### Search among crystals of four elements for a target formation energy

The aim is to find, among 11 crystals of four elements, one with a formation energy of -3.0450 eV/atom, within 0.1000 eV/atom. Candidates are calculated one after the other with r2SCAN in the unnamed plane-wave code. The table lists the mean nearest-neighbour distance of every candidate, taken from earlier calculations.

```
candidate    structure  mean nearest-neighbour distance (Å)
Ag2HgSiTe4       I-42m                                2.643
HgPbSeS         P4/mmm                                2.859
Sr3TaNb2O9       P-3m1                                2.171
MgZn5Te3S3        P31m                                2.439
Sc2AlInO6        P-6m2                                1.998
Al3In2As2P3        R3m                                2.432
InAgSnO4        Pmc2_1                                2.093
Ba2TaBiO6       P4/mmm                                2.252
Ga2In2Sb3P       P-42m                                2.591
SrHf2PbO6        I-42m                                2.190
Zn2GeSnO6           R3                                1.935
```

Earlier results for crystals of four elements show that those with a larger mean nearest-neighbour distance mostly have a higher formation energy. This guides the choice of candidates.

1. For Ba2TaBiO6, the first candidate, the formation energy is -2.5986 eV/atom.
2. This is too high, so the next candidate has a smaller mean nearest-neighbour distance: Sr3TaNb2O9, with 2.171 Å. It gives -3.1123 eV/atom.

The search ends with this crystal.